This section searches 8 crystals that contain iridium for an elastic constant C33 of 201.1 GPa, with a tolerance of 9.0 GPa. The elastic constant C33 is calculated for each candidate in turn, with PET-OMat-S in UPET 0.3.1. For each candidate, the volume per atom is already known from earlier calculations:

```
candidate         volume per atom (Å³)
CaIr2O6 (P-31m)                 13.321
CeFeIrP2 (I-4m2)                15.521
CdCoIrSi (P4mm)                 14.045
FeNiIr2 (P4/mmm)                12.953
Co3Ni2Ir (P-3m1)                11.747
TlIr2Sn2 (P-3m1)                20.920
NiIr3Si8 (R-3m)                 15.081
Co2AgIr (P3m1)                  13.664
```

For crystals that contain iridium, earlier results suggest that the elastic constant C33 is mostly lower where the volume per atom is larger. The choice of candidates follows this trend. Starting with CeFeIrP2, the elastic constant C33 comes out at 71.3 GPa. The result is below the target. The next candidate, Co3Ni2Ir, has a smaller volume per atom of 11.747 Å³ and gives 389.4 GPa. A linear estimate places the target at a volume per atom of about 13.981 Å³. The nearest candidate still available is CdCoIrSi, with 14.045 Å³, and its result is 223.7 GPa. Too high, so NiIr3Si8 is tried next, with a larger volume per atom of 15.081 Å³. Its result is 218.5 GPa. The search ended without a match. Judging by the results so far and the rule that guided the search, the wanted crystal should have a volume per atom between 15.081 Å³ and 15.521 Å³, but none of the untried candidates falls in that range. The closest result was that of NiIr3Si8, at 218.5 GPa.